**Screening silver-doped crystals for a chosen value of change in volume per atom**

The task is to find which of 10 silver-doped crystals has a change in volume per atom of 1.9 %, within 0.1 %. The change in volume per atom is calculated for one candidate at a time, with PBE in VASP.

The following table gives the distance to the site's neighbours of every candidate, as found in earlier calculations.

```json
[
  {"candidate": "InHg", "crystal structure": "R-3m", "defect": "Ag-doped, cell of 32 atoms", "mean distance to neighbours (Å)": 3.0714},
  {"candidate": "SrLi4S2Br2", "crystal structure": "P4/mmm", "defect": "Ag-doped, cell of 36 atoms", "mean distance to neighbours (Å)": 2.3713},
  {"candidate": "HfGeO4", "crystal structure": "Cmmm", "defect": "Ag-doped, cell of 24 atoms", "mean distance to neighbours (Å)": 2.1307},
  {"candidate": "ZnCdSeS", "crystal structure": "R3m", "defect": "Ag-doped, cell of 28 atoms", "mean distance to neighbours (Å)": 2.6111},
  {"candidate": "Pt", "crystal structure": "fcc", "defect": "Ag-doped, cell of 27 atoms", "mean distance to neighbours (Å)": 2.8094},
  {"candidate": "ZnGeO3", "crystal structure": "R-3", "defect": "Ag-doped, cell of 40 atoms", "mean distance to neighbours (Å)": 2.1818},
  {"candidate": "NaMo3S3", "crystal structure": "P6_3/m", "defect": "Ag-doped, cell of 28 atoms", "mean distance to neighbours (Å)": 3.2912},
  {"candidate": "CoNiSi4", "crystal structure": "R-3m", "defect": "Ag-doped, cell of 24 atoms", "mean distance to neighbours (Å)": 2.5116},
  {"candidate": "NaLiPt4", "crystal structure": "F-43m", "defect": "Ag-doped, cell of 24 atoms", "mean distance to neighbours (Å)": 3.1076},
  {"candidate": "Cr2CuS4", "crystal structure": "spinel", "defect": "Ag-doped, cell of 28 atoms", "mean distance to neighbours (Å)": 2.4229}
]
```

Among silver-doped crystals, a larger distance to the site's neighbours has mostly gone together with a smaller change in volume per atom in earlier results. This trend, which we apply only within silver-doped crystals, guides our choice. Ag-doped NaLiPt4 is calculated first, and its change in volume per atom is −0.5 %. The result is too low, so we pick Ag-doped ZnCdSeS, which has a smaller distance to the site's neighbours of 2.6111 Å. Its calculation gives 0.5 %. As this falls short, the next choice is Ag-doped SrLi4S2Br2, whose distance to the site's neighbours of 2.3713 Å is smaller, and its result is 1.0 %. That is too low, so the next candidate should have a smaller distance to the site's neighbours: Ag-doped ZnGeO3, with 2.1818 Å, which gives 1.9 %. This is the crystal we were looking for, so the search ends here after four runs.